Which pressure gives Zr2Ag (I4/mmm) the wanted c-axis product of resistivity and mean free path

This entry tracks a search over pressure for Zr2Ag (I4/mmm). The target is a c-axis product of resistivity and mean free path of 11.89 ×10⁻¹⁶ Ω m² within 0.07 ×10⁻¹⁶ Ω m², and each run uses PBEsol in VASP. Runs can be done at 0, 1.5, 3, 4.5 and 6 GPa only.

The search starts at 4.5 GPa, which gives 11.30 ×10⁻¹⁶ Ω m². Below target so far. To find out which way to go, the next run is at 1.5 GPa and gives 12.19 ×10⁻¹⁶ Ω m².

Fitting a straight line to the last pair of runs points to about 2.5 GPa. At 3 GPa, the nearest setting on offer, the result is 11.85 ×10⁻¹⁶ Ω m². This meets the tolerance. Search finished.